Selection of a crystal by band gap from crystals that contain oxygen

The target was a band gap of 4.0 eV, within 0.2 eV, among 13 crystals that contain oxygen. Calculations used revPBE in SIESTA, one candidate at a time. Values of mean nearest-neighbour distance for all candidates were available from earlier calculations and are tabulated below.

<table>
<tr><th>candidate</th><th>structure</th><th>mean nearest-neighbour distance (Å)</th></tr>
<tr><td>GeSiO3</td><td>cubic perovskite</td><td>1.968</td></tr>
<tr><td>TiGeO4</td><td>Cmmm</td><td>1.945</td></tr>
<tr><td>Sr3Hf2NbO9</td><td>P-3m1</td><td>2.231</td></tr>
<tr><td>HgO</td><td>zinc blende</td><td>2.300</td></tr>
<tr><td>CaTi2PbO6</td><td>P4/mmm</td><td>2.125</td></tr>
<tr><td>LiBiO3</td><td>R-3</td><td>2.172</td></tr>
<tr><td>ZrHf3O8</td><td>P-43m</td><td>2.112</td></tr>
<tr><td>SrTaO3</td><td>cubic perovskite</td><td>2.211</td></tr>
<tr><td>CaMgTi4O8</td><td>Amm2</td><td>2.062</td></tr>
<tr><td>CaTi2O4</td><td>Cmcm</td><td>2.071</td></tr>
<tr><td>ZrTiPb2O6</td><td>P4/mmm</td><td>2.173</td></tr>
<tr><td>SiGeO4</td><td>Cc</td><td>1.673</td></tr>
<tr><td>Si3SnO8</td><td>P2/m</td><td>1.843</td></tr>
</table>

The choice of candidates followed a trend seen in earlier results for crystals that contain oxygen: where the mean nearest-neighbour distance was larger, the band gap was mostly smaller.

1. First, LiBiO3 was calculated. Its band gap came out as 0.8 eV.
2. Below target, so the search moved to a smaller mean nearest-neighbour distance: Si3SnO8 (1.843 Å) gave 2.3 eV.
3. The result lay below the target. The next candidate, SiGeO4, had a smaller mean nearest-neighbour distance (1.673 Å) and gave 4.1 eV.

With this result inside the tolerance, the crystal was identified and no further candidates were examined. The search used three runs.